We search for the pressure that brings the lattice parameter c of LiLaRu2O6 (P4/mmm) to 7.617 Å, with a tolerance of 0.010 Å. Each run uses PBE in VASP 6.6.1. Only the settings 0, 5, 10 and 20 GPa are available for runs.

The search begins at 0 GPa, with a result of 7.706 Å. The value so far is too high. Since pressure usually shortens the lattice parameters, the next run uses 5 GPa. It gives 7.649 Å.

A straight line through the last two points hits the target at about 7.8 GPa. At 10 GPa, the closest available, we obtain 7.597 Å. The target of 7.617 Å falls between the results for 5 GPa and 10 GPa. These are neighbouring settings, and no setting between them is available. Neither result is close enough. The nearest is 10 GPa, with 7.597 Å, and a straight line between the two results reaches the target at roughly 8.1 GPa.